Search over biaxial strain in the (10-10) plane for LaRu3Si2 (P6/mmm): the mean nearest-neighbour distance should come to 2.556 Å within 0.001 Å. Calculations: PBEsol, Quantum ESPRESSO 7.5. Runs are limited to -1, 0, +1 and +2 %.

Starting at 0 %, the result is 2.553 Å. Current value: too low. It is known that stretching a crystal usually moves its atoms apart. This points to +2 % as the next setting, and it gives 2.559 Å.

A straight line through the last two runs reaches the target at about +1.0 %. Nearest available setting: +1 %, giving 2.556 Å. That lies close enough to the target of 2.556 Å, and the search stops here after three runs.

The full set of runs follows, in order of execution.

| strain (%) | mean nearest-neighbour distance (Å) |
|---|---|
| 0 | 2.553 |
| 2 | 2.559 |
| 1 | 2.556 |